The question: at which pressure does the change in volume per atom of Ba2CuI2Cl4 (I4/mmm) reach -9.36 %, within 0.40 %? Calculations with PBE in the unnamed plane-wave code answer it. Runs are available only at 1, 2, 3 and 4 GPa.

At 2 GPa, the first run yields -6.81 %. This value is too high. One run does not show which way to go. So a second run is made at 3 GPa, and it gives -9.39 %.

This meets the target. At 3 GPa, the value is -9.39 %. The search took two runs. Exactly -9.36 % would correspond to about 2.99 GPa, interpolated between the runs.